The maximum atomic spin moment of GdNi5 (P6/mmm) should come to 6.649 μB, within 0.005 μB. I searched for the share of Ni replaced by Co that does this, using PBEsol in VASP. The calculations can only be done at 0, 20, 60, 80 and 100 %, so those are the values to pick from.

I began with a run at 60 %. It came out at 6.689 μB.

That is too high. One run doesn't tell which way to go, so I ran a second one at 0 %. It gave 6.755 μB.

From the last two runs, a linear estimate gives roughly 96 %. So I ran 100 %, the nearest setting. That gave 6.648 μB.

This lies within the tolerance of the target. The search took three runs.